## Finding a wanted mean nearest-neighbour distance among crystals that contain cobalt

The aim is to find, among 11 crystals that contain cobalt, a crystal whose mean nearest-neighbour distance is 2.449 Å within 0.020 Å. We use LDA in GPAW and calculate one candidate at a time. The mean atomic mass is already known for every candidate and is listed below.

```
candidate   structure  mean atomic mass (u)
Co2NiS4        spinel                    44
BaCo2As2       I4/mmm                    81
CoPdSi4        P4/mmm                    46
CoRh           P4/mmm                    81
CaCo2Ge2       I4/mmm                    61
NaCoO2           R-3m                    28
YCo2Si2        I4/mmm                    53
TiCo2Sn       Heusler                    71
Mn2Co4SnSb       R-3m                    73
YCo2B2         I4/mmm                    46
Co4Cu3Ag        P-6m2                    67
```

In earlier results for crystals that contain cobalt, a higher mean atomic mass usually came with a larger mean nearest-neighbour distance. The search makes use of this.

Our first choice is NaCoO2, with a result of 2.001 Å.

This is too low, so we go to a crystal with a higher mean atomic mass: Co4Cu3Ag, whose mean atomic mass is 67 u. It gives 2.444 Å.

This is the crystal we were after, which ends the search after two runs.